# Screening of crystals of two elements for a target volume per atom

To identify a crystal with a volume per atom of 6.9 Å³ (tolerance 0.7 Å³) among 15 crystals of two elements, PBEsol+D3(BJ) calculations were run in GPAW 26.7.0 for one candidate at a time. The search was guided by the known mean atomic mass of each candidate, given in the table below.

```
candidate    structure  mean atomic mass (u)
Fe2Ge           P6/mmm                    61
Co3W        Cu3Au type                    90
TaC          rock salt                    96
HgTe              Cmcm                   164
ZrS          rock salt                    62
CuAu3       Cu3Au type                   164
BP         zinc blende                    21
LiH          rock salt                     4
TiB2            P6/mmm                    23
AlCu         CsCl type                    45
ScS          rock salt                    39
HfC          NiAs type                    95
Cu3Pt       Cu3Au type                    96
CuO             P4/nmm                    40
In3Sb       Cu3Au type                   117
```

Earlier results for crystals of two elements had shown a tendency for those with a higher mean atomic mass to have a larger volume per atom as well, and the search made use of this.

The first candidate was BP, for which the volume per atom came out as 11.3 Å³. As the last result was too high, the search moved to a lower mean atomic mass and took LiH (4 u), giving 7.3 Å³. This matched the target of 6.9 Å³ within the tolerance, so this crystal was the one being looked for.